The task here is to pick out, from 10 crystals that contain oxygen, one with a volume per atom of 14.13 Å³ to within 0.30 Å³. The volume per atom is calculated one crystal after another, using PBEsol in the unnamed plane-wave code.

The mean atomic mass is already known for each candidate:

| candidate | structure | mean atomic mass (u) |
|---|---|---|
| Gd2O3 | P-3m1 | 72.50 |
| AlGa3O6 | R3 | 33.21 |
| Cu2O | antifluorite | 47.70 |
| Mg2H2O3 | P-3m1 | 14.09 |
| ZrO2 | I4_1/amd | 41.07 |
| SrO | rock salt | 51.81 |
| MgPb2TeO6 | Fm-3m | 66.23 |
| Fe2O3 | R-3c | 31.94 |
| Bi2SO2 | Pnnm | 96.40 |
| Y2Ti2O7 | Fd-3m | 35.05 |

Past results on crystals that contain oxygen point one way. A higher mean atomic mass usually comes with a larger volume per atom, and that helps decide what to try.

Candidate 1 is Y2Ti2O7, with a volume per atom of 11.52 Å³. The result is below the target, so the next candidate should have a higher mean atomic mass. Cu2O has 47.70 u and comes out at 10.85 Å³. With Cu2O, the result moved off target despite its mean atomic mass. The search goes on. Since the value was too low, the next candidate needed a higher mean atomic mass. Gd2O3, at 72.50 u, was run and gave 13.85 Å³. This result fits, so this crystal is the answer and the search ends.